# Finding the strain along [010] under uniaxial stress that gives Al2Ga4As3P3 (Cm) a target band gap

We looked for the strain along [010] under uniaxial stress that brings the band gap of Al2Ga4As3P3 (Cm) to 0.888 eV (tolerance 0.020 eV), calculating with PBE in VASP 6.6.1. Only 0, +1, +2 and +3 % can be used as settings for the runs.

A first calculation at 0 % yields 0.976 eV. Starting from an extreme setting gave a value above the target. That leaves only the settings on one side, and +2 % comes next, at 0.845 eV. Linearly, the target should lie near +1.3 %. The closest setting available is +1 %, and it gives 0.925 eV. No available setting hits 0.888 eV closely enough. It sits between the values for the neighbouring settings +1 % and +2 %, with +1 % the closer at 0.925 eV. A linear estimate between the two reaches the target at about +1.5 %.